# Which of the crystals that contain magnesium has the wanted maximum zone-centre phonon frequency without LO shift

There are 11 crystals that contain magnesium to choose from. We want one with a maximum zone-centre phonon frequency without LO shift of 275.2 cm⁻¹, give or take 20.0 cm⁻¹. We calculate one candidate at a time with PBE in VASP. The following table gives the volume per atom of every candidate, taken from earlier calculations.

```
candidate   structure  volume per atom (Å³)
Cs2Mg2BiSb       P4mm                  38.7
MgHgSe2           R3m                  28.8
Mg2CuAsP         P3m1                  18.7
Mg3CuO4         Pm-3m                   9.6
MgSiN2           R-3m                   8.6
MgZn2O3          Imm2                  12.3
MgZnCd2Se4        I-4                  27.4
MgSi3           P-6m2                  16.6
Mg2SnO4          Pbam                  11.5
Mg4Al6SO12      I-43m                  13.9
Mg3SnO4          Cmmm                  11.6
```

The choice was guided by earlier results for crystals that contain magnesium. In that group, those with a larger volume per atom mostly have a lower maximum zone-centre phonon frequency without LO shift.

The first candidate is MgZn2O3. Its maximum zone-centre phonon frequency without LO shift comes out as 519.8 cm⁻¹.

The result is above the target. The next candidate should have a larger volume per atom. We choose MgZnCd2Se4, at 27.4 Å³. It gives 275.8 cm⁻¹.

It meets the target within the tolerance. The search needed two runs to find this crystal.